Target transverse strain of Al5Ga2InSb2As6 (Pm): determination of the strain along [010] under uniaxial stress

The strain along [010] under uniaxial stress is sought at which Al5Ga2InSb2As6 (Pm) has a transverse strain of -0.275 % within 0.060 %. Each run is a MACE-MPA-0 calculation in MACE 0.3.16. Calculations are available only at -2, -1, +1 and +2 %.

First run: -1 %, with 0.292 %.

Because a crystal that is stretched in one direction usually shrinks across it, a value that is too high calls for a move to +1 %. That setting gives -0.293 %. The target -0.275 % is met within the tolerance, which ends the search after two runs.